How the biaxial strain in the (0001) plane changes the in-plane stress of HfSe2 (CdI2 type)

Which biaxial strain in the (0001) plane gives HfSe2 (CdI2 type) an in-plane stress of -1.09 GPa? We accept any result within 0.20 GPa. To find out, we run PBE+D3(BJ) calculations in VASP 6.6.1. Only the following settings can be chosen for a run: -1.5, -0.75, +0.75 and +1.5 %.

Our starting point is -1.5 %. There the calculation gives -2.25 GPa. The current value is too low. Here the physics helps, since more stretching needs more tensile stress. The next setting is therefore +0.75 %. It gives 1.03 GPa.

Let us use a straight line through the last two results. It suggests about -0.70 %. The closest setting we can run is -0.75 %. The result there is -1.09 GPa. We have hit the target within the tolerance. The search is over.